# Screening crystals of space group I-42d by effective hole mass

Among 12 crystals of space group I-42d, which one has an effective hole mass of 0.532 mₑ (within 0.030 mₑ)? We compute candidates singly with PBEsol in Quantum ESPRESSO 7.5.

From earlier calculations we already know the band gap of every candidate. The table collects these values.

| candidate | band gap (eV) |
|---|---|
| LiGaSe2 | 2.11 |
| NaGaTe2 | 1.43 |
| MgGeP2 | 1.29 |
| Al2TeC | 0.61 |
| LiGaTe2 | 1.66 |
| MgGeN2 | 2.59 |
| LiAlTe2 | 2.20 |
| B2CS | 1.18 |
| MgSiN2 | 3.38 |
| YGaN2 | 2.37 |
| ZnGeP2 | 1.07 |
| Be2TeSe | 2.02 |

Earlier results on crystals of space group I-42d guide the search. In that group, crystals whose band gap is larger mostly have a larger effective hole mass.

We start with B2CS, which gives 0.334 mₑ. Since the value is too low, we choose LiGaTe2, with a larger band gap of 1.66 eV, and obtain 0.321 mₑ. LiGaTe2 goes against the rule of thumb and moves away from the target. The band gap alone does not decide, and we go on. We need a larger band gap and take LiGaSe2, with 2.11 eV. It returns 0.428 mₑ. Fitting a straight line to the last two results places the target at a band gap of about 2.55 eV. MgGeN2, at 2.59 eV, is the closest of those left, and its result is 0.534 mₑ. The result satisfies the target 0.532 mₑ, so the search ends here. It takes four runs.